# Surface energy across films with (11-20) faces that contain copper: looking for a match to the target

We looked for a crystal among 8 films with (11-20) faces that contain copper whose surface energy is 1.94 J/m², within 0.03 J/m², calculating one candidate at a time using EAM in LAMMPS.

Below, each candidate is listed with its mean nearest-neighbour distance as found in earlier calculations.

| candidate | crystal structure | film | mean nearest-neighbour distance (Å) |
|---|---|---|---|
| Al4NiCu2(11-20) | R3m | 4.1 Å | 2.581 |
| Al3Cu4(11-20) | R-3m | 5.4 Å | 2.525 |
| AlNiCu2(11-20) | P3m1 | 5.3 Å | 2.506 |
| Al3Cu(11-20) | R-3m | 4.3 Å | 2.581 |
| CoCuPt(11-20) | P3m1 | 6.6 Å | 2.513 |
| FeCu(11-20) | R-3m | 8.7 Å | 2.505 |
| Al2Cu(11-20) | CdI2 type | 5.7 Å | 2.523 |
| Co2Ni3Cu2(11-20) | R3m | 5.0 Å | 2.466 |

The choice is guided by earlier results for films with (11-20) faces that contain copper. In these, crystals with a larger mean nearest-neighbour distance mostly have a lower surface energy. Starting with Al2Cu(11-20), the calculated surface energy is 1.26 J/m². The result lies below the target. We therefore moved to a smaller mean nearest-neighbour distance and tried Co2Ni3Cu2(11-20) (2.466 Å), which gives 2.01 J/m². Above the target, so the search turns to a larger mean nearest-neighbour distance. For FeCu(11-20), with a mean nearest-neighbour distance of 2.505 Å, the result is 1.70 J/m². The search ends without a crystal to report. Its rule and the results so far say the mean nearest-neighbour distance should lie between 2.466 Å and 2.505 Å, yet every candidate left untried falls outside that range. The nearest result was 2.01 J/m², for Co2Ni3Cu2(11-20). The target had been 1.94 J/m², and three runs were made in total.